This search looks for the biaxial strain in the (001) plane that brings the volume per atom of Sr2ScTaO6 (C2/c) to 13.054 Å³, within 0.010 Å³, using r2SCAN+D3(BJ) in the unnamed code. The settings open to us are limited to 0, +0.5, +1 and +1.5 %.

A first calculation at 0 % yields 12.981 Å³. Next run: +0.5 %, chosen because the value is too low and stretching a crystal usually gives it more volume. It gives 13.050 Å³. Target reached within the tolerance after two runs, so no further runs are needed.